Here is how I found the biaxial strain in the (001) plane at which V4Zn5 (I4/mmm) has a density of 7.107 g/cm³, to within 0.008 g/cm³. All runs were done with MACE-MPA-0 in MACE. The settings open to us are -1.6, -0.8, 0, +0.8 and +1.6 %, and no other values can be run.

I started at 0 % and got 7.027 g/cm³.

Since the value was too low and stretching a crystal usually lowers its density, the sensible next step was −1.6 %. It gave 7.106 g/cm³.

Since this lies within the tolerance, the search was complete after two runs.